Searching crystals of three elements for a target effective electron mass

Using PBEsol in CP2K, we calculate the effective electron mass of 9 crystals of three elements one by one until one reaches 0.31 mₑ, within 0.06 mₑ. All structures were first relaxed with r2SCAN. Only then were the listed properties calculated, with a different method. Earlier calculations give the minimum direct gap for every candidate, as listed below.

| candidate | structure | minimum direct gap (eV) |
|---|---|---|
| RbAsF6 | R-3 | 5.476 |
| Al5B2As7 | R3m | 0.405 |
| Zr3GeO8 | Pmmm | 1.234 |
| ScAlO3 | R3m | 4.319 |
| ScAlO3 | Imma | 3.449 |
| Al5GaN6 | Amm2 | 2.837 |
| LiBO2 | P2_1/c | 5.642 |
| SrAg2O2 | I4_1/amd | 1.320 |
| Zn2CdSe3 | Cmc2_1 | 0.821 |

To choose among the candidates, we use what earlier results for crystals of three elements show: a larger minimum direct gap mostly comes with a larger effective electron mass.

For Zn2CdSe3, the first candidate, the calculated effective electron mass is 0.07 mₑ. Because this is too low, we try SrAg2O2, which has a larger minimum direct gap (1.320 eV), and obtain 0.86 mₑ. Joining the last two results by a straight line, the target falls at a minimum direct gap of roughly 0.973 eV. Among those left, Zr3GeO8 with 1.234 eV is nearest, and its result is 0.35 mₑ. This crystal meets the target of 0.31 mₑ, and the search stops after three runs.